AlGa2BP4 (Pm): setting the density through the choice of biaxial strain in the (001) plane

I searched for the biaxial strain in the (001) plane that gives AlGa2BP4 (Pm) a density of 3.511 g/cm³, accepting a deviation of 0.010 g/cm³. All runs used PBEsol with VASP 6.6.1. Runs are possible at -4.5, -3, -1.5 and 0 % and at no other settings.

At −3 %, the calculation gives 3.663 g/cm³. At this point the result is too high. It is known that stretching a crystal usually lowers its density, so the search moves to 0 %. This gives 3.508 g/cm³. With the result inside the tolerance, the search stops at this point.